Tuning the change in volume per atom of KNaTa2O6 (Amm2) by pressure

At which pressure does KNaTa2O6 (Amm2) have a change in volume per atom of -4.62 %? Tolerance 0.20 %. Runs use PET-OMat-S in UPET. We can compute at 2.5, 5, 7.5 and 10 GPa and at no other settings.

At 7.5 GPa the value is -3.65 %. Over the target. A second setting is needed, 2.5 GPa. Result is -1.34 %. From a straight line through the last two results: about 9.6 GPa. Nearest setting, 10 GPa, gives -4.71 %. This is within the tolerance of the target. The search ends.

All runs so far, in the order they were made:

| pressure (GPa) | change in volume (%) |
|---|---|
| 7.5 | -3.65 |
| 2.5 | -1.34 |
| 10 | -4.71 |